Calculations with LDA in GPAW 26.7.0 are used to find the biaxial strain in its plane at which MnPTe3 (single layer) has a film height of 3.03 Å, to within 0.01 Å. The choice is limited to -3, -1.5, 0, +1.5 and +3 %, because runs were possible only at these settings.

The search begins at 0 %, and the result there is 3.08 Å. Too high so far, and with only one run the direction is not known. A second run at +3 % gives 2.97 Å.

A straight line through the last two runs reaches the target at about +1.4 %. The nearest available setting is +1.5 %, which gives 3.02 Å. The result lies close enough to 3.03 Å to count as a match, and the search stopped here.